Target: an elastic constant C11 of 300.8 GPa, within 10.0 GPa, among 10 crystals of space group Fm-3m. Each candidate is calculated in turn with PBEsol in VASP 6.6.1. Below are the candidates with their volume per atom, obtained in earlier calculations.

```
candidate   volume per atom (Å³)
SrGe2PbO6                 11.199
Cs2AgAsBr6                31.537
Mg2Sc6C                   21.282
Cs2VPbI6                  41.554
Cs2LiBiCl6                28.844
Ni7Au                     11.284
Cs2VPbCl6                 29.064
K2NaInF6                  15.784
SrCaSn2O6                 13.226
BaSrHf2O6                 14.050
```

Within crystals of space group Fm-3m, the volume per atom and the elastic constant C11 have tended to move in opposite directions: those with a larger volume per atom mostly have a lower elastic constant C11. This informs the choice.

A first calculation for Mg2Sc6C returns 74.9 GPa.

Next, SrGe2PbO6, picked for its smaller volume per atom of 11.199 Å³ because the last value was too low. It returns 295.4 GPa.

The crystal meets the requirement, so no further candidates are checked. Total: two runs.